For HfO2 (rutile), the question is which biaxial strain in the (001) plane yields a minimum direct gap of 3.851 eV within 0.009 eV. Calculations with TPSS, carried out in VASP, provide the answer. The geometries were taken from an earlier relaxation with PBE. It should be kept in mind that the calculations were restricted to 0, +1.2, +2.4 and +3.6 %.

The search opens with a run at +2.4 %, which gives 3.886 eV. Being above the target, this result calls for a second run to fix the direction. At +1.2 %, the value is 3.945 eV. A straight line through the last two runs reaches the target at about +3.1 %. The nearest available setting is +3.6 %, which gives 3.845 eV. With the result now inside the tolerance, the search ends. It required three runs in all.